Our aim is a density of 5.7 g/cm³ for In2CdSe4 (I-42m), within 0.1 g/cm³, by choosing the pressure. We find the right setting through PBE calculations done with VASP. We are restricted here to a fixed set of settings, namely 0, 1.5, 3 and 4.5 GPa.

At 1.5 GPa, the first calculation yields 5.5 g/cm³. The result is too low. Physics helps with the next choice here: pressure raises the density. Following this, we move to 4.5 GPa, which gives 5.9 g/cm³.

A linear estimate from the last two runs points to about 3.0 GPa. The nearest setting we can use is 3 GPa, and it gives 5.7 g/cm³. The run at 3 GPa gives 5.7 g/cm³, close enough to 5.7 g/cm³, and the search ends after three runs.

The following table gathers every run discussed so far, listed in the order in which they were performed.

```
pressure (GPa)  density (g/cm³)
1.5                         5.5
4.5                         5.9
3                           5.7
```